Finding a target ionisation energy among films with (11-20) faces

Which of 13 films with (11-20) faces has an ionisation energy of 6.361 eV, within 0.070 eV? The ionisation energy is calculated with PBEsol in Quantum ESPRESSO, one candidate at a time.

Earlier calculations provide the band gap for each candidate, as listed in the table.

| candidate | crystal structure | film | band gap (eV) |
|---|---|---|---|
| Cd2SnPb2S5(11-20) | R3m | 4.0 Å | 1.90 |
| AlGaO3(11-20) | R3c | 7.3 Å | 2.28 |
| Mg2Zn2SeS3(11-20) | P3m1 | 7.9 Å | 2.67 |
| MgGeN2(11-20) | R3m | 9.6 Å | 0.76 |
| ZnPbS2(11-20) | R3m | 3.9 Å | 1.93 |
| KClO3(11-20) | R3m | 11.4 Å | 5.25 |
| Al3In2B5N10(11-20) | – | 7 Å, In at the surface | 0.70 |
| GaIn4As3P2(11-20) | R3m | 4.2 Å | 1.61 |
| LiAg2BrCl2(11-20) | P3m1 | 5.8 Å | 2.07 |
| In5SbAs3P(11-20) | R3m | 6.5 Å | 0.36 |
| NaBiSe2(11-20) | R3m | 4.9 Å | 1.43 |
| Pb5Se2S3(11-20) | R-3m | 4.2 Å | 1.65 |
| RbSrCO3F(11-20) | – | 8 Å, O at the surface | 3.63 |

In earlier results for films with (11-20) faces, the band gap and the ionisation energy mostly rise together. A larger band gap thus points to a higher ionisation energy. This guides the choice.

The first candidate is NaBiSe2(11-20). Its ionisation energy comes out at 5.406 eV. The result is too low. We turn to a larger band gap and choose AlGaO3(11-20) (2.28 eV). It yields 7.071 eV. From the last two results, a linear estimate gives a band gap of about 1.92 eV. Among the remaining crystals, ZnPbS2(11-20) is nearest, at 1.93 eV. The calculation gives 5.310 eV. A straight line through the last two results puts the target at a band gap of about 2.14 eV. Of the crystals left, LiAg2BrCl2(11-20) comes nearest, with 2.07 eV. It gives 6.381 eV. This is the crystal that was looked for. The search took four runs.